For Nb2CN (R-3m), we look for the strain along [0001] under uniaxial stress at which the density comes to 7.93 g/cm³, allowing a deviation of 0.01 g/cm³. Each run uses PBE in the unnamed plane-wave code. Calculations are available only at the following settings: -0.8, 0, +0.8 and +1.6 %.

Starting at 0 %, the calculation yields 7.90 g/cm³. Physics tells us that stretching a crystal usually lowers its density. With the current value too low, the search moves to −0.8 %, which gives 7.93 g/cm³. We have reached the target of 7.93 g/cm³ within the tolerance, so we stop.